### Search for the share of Pb replaced by Ge at which PbSe (rock salt) reaches a target lattice parameter a

At which share of Pb replaced by Ge does the lattice parameter a of PbSe (rock salt) reach 6.23 Å, within 0.03 Å? Calculations with PBE in VASP 6.6.1 answer this. No settings other than 0, 25, 50, 75 and 100 % are available for runs.

A first run at 100 % yields 5.65 Å.

The result of the first run, made at an end of the range, is too low. Only settings on one side are left, and 75 % comes next, giving 5.83 Å.

A straight line through the last two runs reaches the target at about 19 %. The nearest available setting, 25 %, gives 6.11 Å.

A linear estimate through the last two results gives about 4 %. Nearest available is 0 %: 6.22 Å.

The result is within the tolerance, and the search stops.

For reference, the complete sequence of runs is tabulated below.

| share replaced (%) | a (Å) |
|---|---|
| 100 | 5.65 |
| 75 | 5.83 |
| 25 | 6.11 |
| 0 | 6.22 |